A density of states near the Fermi level target and a screen of films that contain titanium

The question is which of 14 films that contain titanium has a density of states near the Fermi level of 0.84 states/eV per atom, within 0.03 states/eV per atom. The density of states near the Fermi level is calculated with PBEsol in Quantum ESPRESSO, one candidate at a time.

For each candidate, the mean nearest-neighbour distance is available from earlier calculations:

| candidate | crystal structure | film | mean nearest-neighbour distance (Å) |
|---|---|---|---|
| TiPt3(111) | Cu3Au type | 9.0 Å | 2.6247 |
| TiAg(110) | P4/nmm | 6.1 Å | 2.7676 |
| HfTiN2(10-10) | P-3m1 | 10.5 Å | 2.1308 |
| TiSi(010) | Cmmm | 8.3 Å | 2.6168 |
| HfTiSi2(010) | Pmc2_1 | 15.3 Å | 2.5014 |
| TiPdSi2(010) | Pmn2_1 | 17.2 Å | 2.5027 |
| TiVSi4(110) | F222 | 6.1 Å | 2.4355 |
| TiN(11-20) | WC type | 10.1 Å | 2.0428 |
| Ti3Nb2N5(110) | I4/mmm | 8.6 Å | 2.0650 |
| ZrTi2CN2(110) | I4mm | 6.6 Å | 2.0854 |
| TiNbSi3Ge(100) | C2 | 4.2 Å | 2.5589 |
| Zr2Ti2CrN5(010) | Immm | 4.4 Å | 2.0897 |
| TiMo2(010) | P2_1/m | 11.0 Å | 2.6180 |
| TiTaC2(110) | P4/mmm | 4.4 Å | 2.1335 |

For films that contain titanium, earlier results suggest that a larger mean nearest-neighbour distance usually comes with a higher density of states near the Fermi level, so the choice follows that trend.

For TiAg(110), the first candidate, the calculation gives 1.25 states/eV per atom.

Too high. Moving to a smaller mean nearest-neighbour distance, the next candidate is HfTiSi2(010) at 2.5014 Å, giving 0.60 states/eV per atom.

The last two results, joined by a straight line, reach the target at a mean nearest-neighbour distance of about 2.5997 Å. So next is TiSi(010), with 2.6168 Å, giving 0.84 states/eV per atom.

Close enough: this is the crystal that was wanted.